The aim is to find, among 15 crystals that contain tantalum, one with a formation energy of −0.9806 eV/atom within 0.0500 eV/atom. Candidates are calculated one after the other with PBEsol in GPAW 26.7.0.

For all candidates, the mean atomic mass is known in advance:

| candidate | structure | mean atomic mass (u) |
|---|---|---|
| TaMoC2 | Imm2 | 75 |
| Ta3Ru5W2 | P4/mmm | 142 |
| Ta3Nb3Sn2 | R32 | 132 |
| TiTa3Al2C2 | P3m1 | 84 |
| YTaWMo3 | R3m | 124 |
| TaCd3 | Cu3Au type | 130 |
| Ta3Al | R-3m | 142 |
| TaW | CsCl type | 182 |
| TaAlO4 | P-4m2 | 45 |
| TiTa5C6 | P-3m1 | 85 |
| Ta2CdMo | Heusler | 143 |
| TaWSi4 | Cmmm | 80 |
| Ta2InSnS4 | P-6m2 | 90 |
| TaAl2Pt | I4/mmm | 107 |
| Zr3TaSi3Ge | Pmm2 | 76 |

For crystals that contain tantalum, earlier results indicate that the formation energy is mostly higher where the mean atomic mass is higher. The choice of candidates follows this.

A first calculation for Ta3Nb3Sn2 gives −0.1605 eV/atom.

The result exceeds the target. The next candidate therefore has a lower mean atomic mass: Ta2InSnS4 (90 u), which gives −0.9475 eV/atom.

The target of −0.9806 eV/atom is met by Ta2InSnS4, with −0.9475 eV/atom. The search took two runs.